Crystals that contain chlorine screened for a given minimum direct gap

We searched 11 crystals that contain chlorine for one with a minimum direct gap of 2.3 eV, within 0.2 eV, calculating the minimum direct gap of each candidate in turn with HSE06@PBE in GPAW. The calculations started from crystal structures that had been relaxed with r2SCAN.

The table below gives the mean atomic mass of every candidate, which was known beforehand.

```
candidate     structure  mean atomic mass (u)
Cs6Se2ICl         P-6m2                111.78
Cs2LiLuCl6        Fm-3m                 66.04
CsRbAl2Cl6        F-43m                 48.50
Cs2PbCl6          Fm-3m                 76.19
Rb2ICl           P4/mmm                 83.32
Ca4Cl5F3          P-43m                 32.88
CsLiSn4Cl10        I422                 60.57
In6Br5Cl           C2/m                 93.66
BaPCl                Cc                 67.92
Cs2Pb2Br3Cl3       Pmm2                102.63
AuCl           I4_1/amd                116.21
```

We used a trend seen in earlier results for crystals that contain chlorine: a higher mean atomic mass mostly went with a smaller minimum direct gap.

The calculation for the first candidate, Cs6Se2ICl, gave 2.6 eV.

The result was above the target, and we moved to a higher mean atomic mass with AuCl (116.21 u), which gave 2.4 eV.

With this result close enough to 2.3 eV, the search among the crystals was complete.